**Te (P3_221): setting the density by means of biaxial strain in the (0001) plane**

The aim is to find the biaxial strain in the (0001) plane at which the density of Te (P3_221) reaches 6.506 g/cm³, within 0.008 g/cm³. This is determined by calculations with PET-OMat-S+D3(BJ) in UPET 0.3.1. Runs can be carried out at -2, -1, 0, +1 and +2 % only.

The search begins at 0 %, where the result is 6.473 g/cm³. At this stage the result is too low. It is known that stretching a crystal usually lowers its density. The search therefore moves to -1 %, where the calculated value is 6.508 g/cm³. As this lies within the tolerance, the search terminates here.